For AlP (zinc blende), the thickness of a film with (110) faces is sought at which the band gap equals 1.823 eV to within 0.050 eV. The calculations employ r2SCAN and were run in GPAW. It should be noted that results can be obtained only at 3.9, 7.7, 11.6 and 15.5 Å.

The initial run was made at 15.5 Å and produced 1.591 eV. The starting setting was the most extreme one available. Its value fell short of the target. Settings on the far side do not exist, so the search moved the other way. With 11.6 Å, the value is 1.629 eV. The direction of the last step was correct, but its size was not sufficient. Proceeding further to 3.9 Å gave 2.664 eV. Since the target falls between the values obtained at 3.9 Å and 11.6 Å, an intermediate setting, 7.7 Å, was chosen next. The result was 1.806 eV. The search is therefore complete, having required four runs in total.